# Searching among crystals that contain nickel for a chosen Fermi velocity

Which of 11 crystals that contain nickel has a Fermi velocity of 2.63 ×10⁵ m/s, within 0.10 ×10⁵ m/s? We answer this by calculating candidates one by one with PBEsol in VASP. The crystal structures had been relaxed beforehand with LDA. For each candidate, the mean atomic mass is known in advance, as listed here.

| candidate | structure | mean atomic mass (u) |
|---|---|---|
| Ga2NiRu | P4/mmm | 75 |
| NiSiAs | half-Heusler | 54 |
| NiCu | P4/mmm | 61 |
| MnCoNiPt | Pmmm | 92 |
| NiPd | R-3m | 83 |
| FeCoNiPt | Pmmm | 92 |
| FeNi | R-3m | 57 |
| NiCu | R-3m | 61 |
| Al2CoNi | P4/mmm | 43 |
| CoNiCuPt | Pmmm | 94 |
| MnNi | R-3m | 57 |

Earlier results help here. Among crystals that contain nickel, those whose mean atomic mass is higher mostly have a Fermi velocity that is lower, and this guides the choice.

Starting with FeCoNiPt, we obtain 3.77 ×10⁵ m/s.

Being above the target, this points to a higher mean atomic mass, so we try CoNiCuPt at 94 u. It yields 2.56 ×10⁵ m/s.

That settles the search: this crystal is the one that was looked for.